Here the biaxial strain in the (001) plane is varied until the density of GeSn (zinc blende) lies within 0.01 g/cm³ of 5.58 g/cm³. Every run uses GFN1-xTB and the program tblite 0.8.0. It should be borne in mind that the computations are limited to -1.6, -0.8, 0, +0.8 and +1.6 %.

A first calculation at 0 % yields 5.62 g/cm³.

As the current value is too high and stretching a crystal usually lowers its density, the search moves to +1.6 %. This gives 5.56 g/cm³.

Drawing a straight line through the two most recent results, we expect the target near +1.07 %. We therefore run at +0.8 %, the closest setting to hand, and obtain 5.59 g/cm³.

This meets the target of 5.58 g/cm³ within the tolerance, and the search ends after three runs.